This search looks for the biaxial strain in the (111) plane that brings the density of CsCl (CsCl type) to 4.029 g/cm³, to within 0.008 g/cm³, using PET-MAD-S 1.6 in UPET. Runs are available at -1.5, -0.75, 0, +0.75 and +1.5 % and at no other settings.

To begin with, a run at 0 % gives 3.942 g/cm³. So far the result is too low. Physics offers a guide here: stretching a crystal usually lowers its density. Following that hint, the next run uses -1.5 % and yields 4.028 g/cm³. The result sits close enough to the target to count as a hit, and the search finishes after two runs.